This search concerns InOF (Fddd) and its density. The target is 6.368 g/cm³, with a tolerance of 0.007 g/cm³. The setting to vary is the biaxial strain in the (010) plane, and the runs use PBE in GPAW. We can run calculations at the following settings only: -0.75, 0, +0.75 and +1.5 %.

A first calculation at -0.75 % yields 6.419 g/cm³.

The current value is too high. From physics, stretching a crystal usually lowers its density. The search therefore moves to 0 %. This run gives 6.372 g/cm³.

The result falls inside the tolerance. The search is complete.